The target is a band gap of 1.86 eV for MgZn2O3 (I-4m2), within 0.01 eV. The setting to vary is the biaxial strain in the (100) plane. Each run uses r2SCAN+D3(BJ) in VASP. The structures used here come from a relaxation with PBEsol. Only the following settings can be computed: -1, 0, +1 and +2 %.

We start at 0 %. The result is 1.95 eV. The value is too high. With one run, the direction is unclear. We add a run at +2 %, with result 1.82 eV.

A linear estimate puts the target at about +1.4 %. The closest setting we can use is +1 %. This yields 1.89 eV. The target 1.86 eV lies between the results for +1 % and +2 %. No setting exists between these two. Neither result is within the tolerance. The best available is +1 %, giving 1.89 eV. A line through both results meets the target at roughly +1.4 %.